The share of Rb replaced by Cs is varied until the lattice parameter a of Rb3AuGe4 (Pmmn), calculated with PBEsol in Quantum ESPRESSO, lies within 0.0090 Å of 6.9445 Å. Calculations are available only at 0, 16.7, 50, 83.3 and 100 %.

At 100 %, the first run gives 7.1006 Å.

At the first setting, which lies at one end of those available, the value is too high. It follows that the next candidate is 50 %. This run gives 6.9660 Å.

Right direction, not far enough: the next run, at 16.7 %, gives 6.9429 Å.

The search therefore ends, since the result is within the tolerance.

Between the runs, exactly 6.9445 Å corresponds to about 19.0 %.

The following table gives every run in the sequence in which it was carried out.

| share replaced (%) | a (Å) |
|---|---|
| 100 | 7.1006 |
| 50 | 6.9660 |
| 16.7 | 6.9429 |